For NiSi2 (fluorite), a volume per atom of 13.2 Å³ is wanted, within 0.2 Å³. The share of Ni replaced by Pd that gives it is found from PET-OMat-S calculations in UPET. Calculations can be carried out at 0, 25, 50, 75 and 100 %, and at no other settings.

First, 50 % is tried. It gives 14.8 Å³. Too high a value is obtained. One run does not show the direction. A second run is therefore made at 75 %, with 15.6 Å³. The direction was wrong. A run on the other side, at 25 %, gives 14.1 Å³. The target is approached but not reached. A run further on, at 0 %, gives 13.3 Å³. The tolerance is met, so no further runs are needed.